The question is which of 12 crystals that contain indium has a shear modulus of 12 GPa, within 2 GPa. The shear modulus is calculated for one candidate at a time with SevenNet-0 in SevenNet. For reference, volume per atom is listed below for all candidates, taken from calculations made earlier.

```
candidate,structure,volume per atom (Å³)
In2O3,R-3,14.1
GaIn2As2N,Imm2,22.5
In4SiO8,C2/m,13.7
YSc2InO6,Cm,13.5
Ga5InSb6,R3,31.1
In2CuAg4Au,Pmm2,18.2
In2Se2S,Cm,30.4
In2Pd3Bi2,C2/m,22.6
Ga5InSb3As3,Cm,27.7
YInO3,C2/m,14.6
AlIn3O6,R32,12.1
InCuAgRh,Pmmm,16.2
```

Previous calculations on crystals that contain indium mostly show a lower shear modulus for those with a larger volume per atom. The search was guided accordingly.

A first calculation for Ga5InSb3As3 yields 18 GPa.

The value lies above the target, and a candidate with a larger volume per atom is taken: In2Se2S (30.4 Å³), which gives 10 GPa.

This crystal matches the target of 12 GPa within the tolerance and is taken as the result of the search.